This part of the report searches for the share of Sn replaced by Ge that gives KAu4Sn2 (I4/mcm) a formation energy of -0.159 eV/atom, within 0.006 eV/atom, based on calculations with PBE in GPAW. Only the settings 0, 25, 50, 75 and 100 % were available for the runs.

I started with a run at 0 %, which gives -0.257 eV/atom. A value below the target was obtained in the first run, which used a setting at one end of the range. The search is therefore continued on the one remaining side, with 25 %. The result is -0.222 eV/atom. According to a straight line through the last two points, the target lies at about 70 %. The nearest setting that can be used is 75 %, which gives -0.157 eV/atom. That is within the tolerance, so this run concluded the search.